# Pressure required for a target lattice parameter c in Li13Sn5 (P-3m1)

For Li13Sn5 (P-3m1), runs with SevenNet-0 in SevenNet 0.13.0 were used to locate the pressure that gives a lattice parameter c of 16.1739 Å ± 0.0400 Å. Calculations are available only at the following settings: 0, 3, 6 and 9 GPa.

At 0 GPa, the initial calculation yields 17.0212 Å. As pressure usually shortens the lattice parameters, and the value obtained so far was too high, the search continued with 6 GPa. The result was 16.3824 Å. From the last two points, a linear estimate puts the target at roughly 8.0 GPa. The nearest setting is 9 GPa, where the result is 16.1581 Å. The target is reached at 9 GPa, where the result is 16.1581 Å, after three runs.

All of the runs described in this section appear in the table below, ordered as they were performed.

```json
[
  {"pressure (GPa)": 0, "c (Å)": 17.0212},
  {"pressure (GPa)": 6, "c (Å)": 16.3824},
  {"pressure (GPa)": 9, "c (Å)": 16.1581}
]
```